**Screening crystals of space group P4/mmm that contain phosphorus for a target density**

The task is to find which of 11 crystals of space group P4/mmm that contain phosphorus has a density of 5.5 g/cm³, within 0.1 g/cm³. The density is calculated for one candidate at a time with PBE in VASP 6.6.1.

The mean atomic mass of each candidate is already known and is listed below.

| candidate | mean atomic mass (u) |
|---|---|
| B3Sb2P | 51.15 |
| Al2GaP2 | 37.13 |
| Sb2P3H | 56.24 |
| AlB2P3 | 23.59 |
| Sc2GaP3 | 42.09 |
| SiP5 | 30.49 |
| CaBeCdP2 | 44.69 |
| ScSb2P3 | 63.57 |
| ReP2 | 82.72 |
| Ga2SbP3 | 59.02 |
| Al2BP3 | 26.28 |

The choice of candidate follows a trend from earlier results for crystals of space group P4/mmm that contain phosphorus: where the mean atomic mass is higher, the density is mostly higher as well.

The search starts with SiP5, which gives 2.7 g/cm³.

Since the value is below the target, a crystal with a higher mean atomic mass is chosen next. This is Ga2SbP3, at 59.02 u, and it gives 5.5 g/cm³.

This crystal is the one that was looked for, and the search ends after two runs.